Among 13 crystals of three elements, I searched for a minimum direct gap of 1.71 eV within 0.20 eV, running PBEsol+D3(BJ) in GPAW for one candidate at a time.

Candidates with their known mean atomic mass:

| candidate | structure | mean atomic mass (u) |
|---|---|---|
| AlInP2 | P-4m2 | 50.9 |
| AlBAs2 | R3m | 46.9 |
| Al2SbAs | R3m | 62.7 |
| MgH2O2 | P-3m1 | 11.7 |
| GaAlN2 | P3m1 | 31.2 |
| GaInS2 | P-6m2 | 62.2 |
| LiAlO2 | Cmmm | 16.5 |
| LiZnP | half-Heusler | 34.4 |
| Al4AsP3 | Amm2 | 34.5 |
| KMgF3 | cubic perovskite | 24.1 |
| SiGeO4 | I4_1md | 27.5 |
| ZnCdTe2 | P-4m2 | 108.2 |
| Ga8Se5S3 | P3m1 | 65.6 |

In crystals of three elements, the mean atomic mass and minimum direct gap have mostly moved in opposite directions in earlier results: a higher mean atomic mass, a smaller minimum direct gap. That is used to pick the next candidate.

The first run, for ZnCdTe2, gives 0.99 eV. The result is too low. Ga8Se5S3, whose mean atomic mass is 65.6 u and so lower, gives 1.06 eV. Below target, so the next candidate has a lower mean atomic mass: GaInS2 at 62.2 u. It gives 0.99 eV. The result for GaInS2 moved away from the target, against the rule of thumb, so mean atomic mass is not the only factor. Since the value is too low, a lower mean atomic mass is needed. AlInP2, with 50.9 u, gives 1.70 eV. This crystal meets the target within the tolerance. Total: four runs.